## Na2Si2Se5 (Cmcm): setting the density by biaxial strain in the (100) plane

At which biaxial strain in the (100) plane does the density of Na2Si2Se5 (Cmcm) reach 3.60 g/cm³, within 0.01 g/cm³? We answer this with PET-OMat-S+D3(BJ) calculations in UPET. Only the settings -2.25, -1.5, -0.75 and 0 % are available for runs.

The first run, at 0 %, gives 3.56 g/cm³. Stretching a crystal usually lowers its density. With the value so far too low, the search continues at -1.5 %, which yields 3.63 g/cm³. A linear estimate from the last two points puts the target near -0.86 %. We run at -0.75 %, the closest setting, and get 3.59 g/cm³. That is close enough to the target of 3.60 g/cm³, and no further runs are needed.